Among 8 crystals that contain niobium, a crystal with a formation energy of -2.156 eV/atom ± 0.080 eV/atom is sought. Candidates are calculated one by one with LDA in Quantum ESPRESSO. Table: mean nearest-neighbour distance of the candidates, from earlier calculations.

| candidate | structure | mean nearest-neighbour distance (Å) |
|---|---|---|
| TiNbCu4 | F-43m | 2.517 |
| NbCoSn | half-Heusler | 2.531 |
| K2NbSbO6 | Fm-3m | 2.133 |
| Nb4CN3 | Cm | 2.204 |
| NbRuSi | half-Heusler | 2.520 |
| NbW3 | P4/mmm | 2.735 |
| Nb2W3Mo2 | C2/m | 2.717 |
| Zr2TaNbN4 | P-6m2 | 2.199 |

The selection uses a trend seen in earlier results for crystals that contain niobium: a larger mean nearest-neighbour distance mostly comes with a higher formation energy.

First, Nb2W3Mo2 is calculated, giving -0.072 eV/atom.

Since the result exceeds the target, the search turns to K2NbSbO6, whose mean nearest-neighbour distance is smaller, at 2.133 Å. Its result is -2.408 eV/atom.

By a linear estimate, the target corresponds to a mean nearest-neighbour distance of roughly 2.196 Å. Of those left, Zr2TaNbN4, at 2.199 Å, is the closest and yields -1.831 eV/atom.

Search ended without a match. From the results obtained and the search rule, the wanted crystal should have a mean nearest-neighbour distance between 2.133 Å and 2.199 Å. No untried candidate falls in this interval. Closest result: K2NbSbO6, with -2.408 eV/atom.